Search across 14 crystals that contain lutetium. Target volume per atom: 12.832 Å³ ± 0.700 Å³. Each candidate is run with PET-OMat-S in UPET.

Candidates with their known mean atomic mass:

```
candidate,mean atomic mass (u)
LuScBiP (P2_1/m),115.0
Lu3N2 (R-3m),110.6
Lu2GeTe (I-42d),137.5
La2LuScO6 (Pm),59.4
LuCrGe2 (Cmcm),93.1
Lu2H2C (I-4m2),72.8
LaLuAl2O6 (I-42m),46.4
LuTe (WC type),151.3
LuGaIn2O6 (P-6m2),57.0
LuCo5 (P6/mmm),78.3
LuZrPt4 (F-43m),174.4
LuAlN2 (P4/mmm),57.5
LuMgIn3Tl3 (P-4m2),144.6
LuSi (Cmcm),101.5
```

The choice follows a trend seen before in crystals that contain lutetium. A higher mean atomic mass there mostly means a larger volume per atom.

The first crystal calculated is Lu2H2C, with a volume per atom of 20.006 Å³.

This is too high, so a crystal with a lower mean atomic mass comes next: LaLuAl2O6, whose mean atomic mass is 46.4 u. It gives 10.590 Å³.

Straight-line estimate for mean atomic mass: 52.7 u. Of the remaining crystals, LuGaIn2O6 (57.0 u) comes closest. Result 13.194 Å³.

Match found after three runs: this is the crystal that was sought.